## Density of Ba2ZrTe4 (I4/mmm) as a function of biaxial strain in the (001) plane

For Ba2ZrTe4 (I4/mmm), which biaxial strain in the (001) plane gives a density of 5.706 g/cm³, within 0.010 g/cm³? Each run is a PBEsol calculation in GPAW. The calculations can be done at -2.4, -1.6, -0.8 and 0 % and at no other setting.

The first run is at 0 %. It gives 5.557 g/cm³. Because stretching a crystal usually lowers its density and the current value is too low, the next setting to try is -0.8 %. This yields 5.618 g/cm³.

The last two runs define a straight line. It hits the target near -1.95 %. The run at -1.6 %, the nearest setting, gives 5.676 g/cm³. Go further in the same direction. At -2.4 %, the result is 5.742 g/cm³. No setting reaches 5.706 g/cm³ within the tolerance. The two neighbouring settings -2.4 % and -1.6 % give results on either side of it. Of these, -1.6 % is closer, with 5.676 g/cm³. Drawing a straight line between the results gives roughly -1.96 %.

Below is every run from the text above, in the order of calculation.

```json
[
  {"strain (%)": 0, "density (g/cm³)": 5.557},
  {"strain (%)": -0.8, "density (g/cm³)": 5.618},
  {"strain (%)": -1.6, "density (g/cm³)": 5.676},
  {"strain (%)": -2.4, "density (g/cm³)": 5.742}
]
```